We wanted to find the strain along [001] under uniaxial stress at which the Fermi velocity of ZrTiN2 (P4/mmm) came to 7.26 ×10⁵ m/s, within 0.02 ×10⁵ m/s, and answered this with r2SCAN calculations in VASP. Runs could be carried out only at -1.5, 0, +1.5 and +3 %, so the search was restricted to these settings.

Starting at 0 %, we found 7.40 ×10⁵ m/s. Too high, but one run alone did not reveal which way to move. A run at -1.5 % followed and gave 7.54 ×10⁵ m/s. According to a straight line through the two latest points, the target lay near +1.5 %. A run at +1.5 %, as close to this as possible, gave 7.25 ×10⁵ m/s. With the result inside the tolerance around the target of 7.26 ×10⁵ m/s, the search finished after three runs.

The following table summarises the runs in the order in which they were done.

```
strain (%)  mean Fermi velocity (×10⁵ m/s)
0                                     7.40
-1.5                                  7.54
1.5                                   7.25
```